# Finding the shear strain between [001] and [110] for a target minimum direct gap in MgSe (zinc blende)

The workflow varies the shear strain between [001] and [110] for MgSe (zinc blende). It stops when the calculated minimum direct gap is within 0.006 eV of 3.582 eV. All runs use HSE06 in VASP. Runs are possible only at the following settings: 0, +1.12, +2.25 and +3.38 %.

The starting setting is 0 %. The calculated value there is 3.618 eV. With +2.25 %, the second run gives 3.544 eV. It is chosen because the first run, made at the end of the range, gave a value that is too high. Only one side of the range was left to search. A straight line through the last two runs reaches the target at about +1.1 %. The nearest available setting is +1.12 %. The run at +1.12 % gives 3.583 eV. The result is close enough to the target. The search finishes after three runs.